Question: which biaxial strain in the (0001) plane gives WC (WC type) a basal-plane Drude plasma energy of 3.57 eV, within 0.01 eV? It is answered by runs with PBEsol in GPAW 26.7.0. Only the following settings are available: 0, +1, +2 and +3 %.

Starting at 0 %, the result is 3.35 eV.

Result of the first run: too low, at an extreme setting. That leaves the settings on one side only. Next: +2 %, which gives 3.57 eV. Since this lies within the tolerance of the target value, no further runs are needed.